Identifying a crystal of suitable longitudinal speed of sound among crystals of three elements

Among 10 crystals of three elements, the aim is to find one whose longitudinal speed of sound equals 4.17 km/s to within 0.10 km/s. Candidates are calculated one after another with PBEsol in the unnamed plane-wave code.

Each candidate's mean atomic mass is known in advance and appears in the following table.

| candidate | structure | mean atomic mass (u) |
|---|---|---|
| TiNbRu2 | P4/mmm | 85.73 |
| AlIr2W | P4/mmm | 148.82 |
| ZrAl6W | P4/mmm | 54.62 |
| Sc2GaC2 | I4/mmm | 36.73 |
| Lu3MgO | Pm-3m | 113.04 |
| TaVC2 | P-6m2 | 63.98 |
| GaInTe5 | I-4 | 117.51 |
| ScPdSi | P-62m | 59.82 |
| Cs2Sn2O3 | R-3m | 78.75 |
| MnInGe | P4/nmm | 80.80 |

Among crystals of three elements, a higher mean atomic mass mostly goes with a smaller value of longitudinal speed of sound, according to earlier results. The search makes use of this.

First, GaInTe5 is calculated, giving a longitudinal speed of sound of 2.66 km/s. To raise the value, the next candidate is TiNbRu2, with a lower mean atomic mass of 85.73 u. Its result is 6.16 km/s. A straight line through the last two results places the target at a mean atomic mass of about 103.80 u. Of the remaining candidates, Lu3MgO comes closest with 113.04 u, and it gives 4.10 km/s. The crystal therefore meets the requirement, and no further candidate is examined.